Matching a wanted effective electron mass within crystals that contain chlorine

I looked for a crystal among 8 crystals that contain chlorine whose effective electron mass is 0.41 mₑ to within 0.01 mₑ, computing one at a time with TPSS in Quantum ESPRESSO. All structures had been relaxed with PBEsol before these runs. The band gap of every candidate is already known from previous calculations:

```
candidate  structure  band gap (eV)
K3BrCl2        P-3m1           5.12
CuCl        wurtzite           0.86
CsKCd2Cl6      Fm-3m           2.16
Na3BrCl2       P-3m1           4.65
ZrPCl          P-4m2           0.56
Cs3BrCl2       P-3m1           5.21
BaClF         P4/nmm           5.65
Rb3BrCl2       P-3m1           5.06
```

For crystals that contain chlorine, previous calculations show band gap and effective electron mass mostly rising together: a larger band gap, a larger effective electron mass. The choice follows from that.

First up: K3BrCl2, giving 0.43 mₑ.

Too high. A smaller band gap should help, so Na3BrCl2 (4.65 eV) comes next and yields 0.37 mₑ.

A linear estimate from the last two points gives a band gap of about 4.96 eV. Rb3BrCl2 (5.06 eV) is nearest and gives 0.42 mₑ.

So this one matches 0.41 mₑ, and the search ends here.